### Band gap of InS (P6_3/mmc) as a function of number of layers

Aim: to find the number of layers at which the band gap of InS (P6_3/mmc) reaches 1.376 eV, within 0.040 eV. Method: PBE+D3(BJ) calculations in Quantum ESPRESSO. Calculations can be carried out at the following settings only: 1, 2, 3 and 4 layers.

Run 1, at 4 layers, gives 1.054 eV. Since the result at the extreme setting was already too low, the search continues on the one remaining side with 2 layers, which gives 1.394 eV. That lies within the tolerance, and no further runs are needed.